Which of 13 crystals with the Heusler structure has a net spin moment per atom of 0.316 μB, within 0.030 μB? The net spin moment per atom is calculated for one candidate at a time with PBE in the unnamed code. Earlier calculations provide the density of states near the Fermi level for every candidate. These values are collected below.

```
candidate  DOS within 0.2 eV of the Fermi level (states/eV per atom)
TmLuIn2                                                          2.5
TiAl2Pt                                                          0.7
MnPd2Ge                                                          0.5
MnRh2Sn                                                          0.5
MnNi2Sb                                                          0.6
TiCo2Mo                                                          0.7
MnAg2Sn                                                          0.3
CrCo2Si                                                          0.5
MnNi2Sn                                                          0.7
MnCo2Ge                                                          0.3
MnGaCo2                                                          0.6
MnNi2Hg                                                          0.7
TiCo2Bi                                                          1.3
```

Earlier results for crystals with the Heusler structure show that those with a higher density of states near the Fermi level mostly have a smaller net spin moment per atom. This tendency guides the choice among the candidates.

For MnCo2Ge, the first candidate, the net spin moment per atom comes out as 1.250 μB. With the result above the target, we continue with TmLuIn2, whose density of states near the Fermi level is higher at 2.5 states/eV per atom. It gives 0.303 μB. No further crystals need to be examined, since this one meets the target within the tolerance.